A target elastic constant C44 among crystals that contain sodium

Here the search runs over 9 crystals that contain sodium. The aim is an elastic constant C44 of 58.3 GPa, within 2.0 GPa, and each candidate is calculated separately with MACE-MPA-0 in MACE 0.3.16. The table below lists the volume per atom of each candidate, as known from earlier calculations.

```json
[
  {"candidate": "NaNbO3", "structure": "R-3", "volume per atom (Å³)": 13.52},
  {"candidate": "NaLaHf2O6", "structure": "P4/mmm", "volume per atom (Å³)": 13.84},
  {"candidate": "NaSrIn3P4", "structure": "P-43m", "volume per atom (Å³)": 28.35},
  {"candidate": "Na3PH6O7", "structure": "R3", "volume per atom (Å³)": 9.58},
  {"candidate": "NaAu3Se2", "structure": "P-3m1", "volume per atom (Å³)": 27.78},
  {"candidate": "NaGa2Cd", "structure": "Heusler", "volume per atom (Å³)": 21.66},
  {"candidate": "NaNbO3", "structure": "cubic perovskite", "volume per atom (Å³)": 12.88},
  {"candidate": "CsNa2Bi", "structure": "Heusler", "volume per atom (Å³)": 35.42},
  {"candidate": "NaTaO3", "structure": "R3c", "volume per atom (Å³)": 12.25}
]
```

Among crystals that contain sodium, a larger volume per atom has mostly gone together with a lower elastic constant C44 in earlier results, and the search makes use of this.

Starting with NaGa2Cd, we find an elastic constant C44 of 16.2 GPa.

To bring the value up, we move to a smaller volume per atom and take NaTaO3, at 12.25 Å³. The calculation gives 59.1 GPa.

This crystal is therefore the one we were looking for.